A target net spin moment per atom among films with (010) faces

Which crystal, of 9 films with (010) faces, reaches a net spin moment per atom of 1.0 μB, within 0.1 μB? Candidates are calculated singly with PBEsol in VASP 6.6.1.

The table lists the density of states near the Fermi level of each candidate, taken from earlier calculations.

```
candidate,crystal structure,film,DOS within 0.2 eV of the Fermi level (states/eV per atom)
NaCoO2(010),Pmmn,4.3 Å,0.473
Fe5CoNi2(010),Cmm2,7.7 Å,1.044
FeNiPd(010),Imm2,7.0 Å,1.161
FeNiF4(010),Cmmm,13.4 Å,0.783
MnFeP2(010),Pmn2_1,15.5 Å,0.756
AlCo3B2(010),–,"11 Å, Al at the surface",0.661
MnCoSi(010),Pnma,3.6 Å,0.834
Co3B(010),Pnma,9.8 Å,1.166
Co3PdPt2O6(010),C2/m,8.4 Å,0.517
```

In earlier results for films with (010) faces, density of states near the Fermi level and net spin moment per atom mostly rise together. A candidate with a higher density of states near the Fermi level is therefore expected to have a larger net spin moment per atom.

1. First: FeNiPd(010). Result: 1.3 μB.
2. The result exceeds the target, so a crystal with a lower density of states near the Fermi level follows. MnCoSi(010), with 0.834 states/eV per atom, gives 1.5 μB.
3. The result for MnCoSi(010) moved away from the target, against the rule of thumb. So the density of states near the Fermi level is not all that counts. The search continues. Since the value is too high, AlCo3B2(010) is tried next for its lower density of states near the Fermi level of 0.661 states/eV per atom. It gives 0.1 μB.
4. Linear estimate: a density of states near the Fermi level of about 0.772 states/eV per atom. Nearest remaining candidate: FeNiF4(010), at 0.783 states/eV per atom. Result: 1.0 μB.

This is the crystal that was looked for, so the search ends.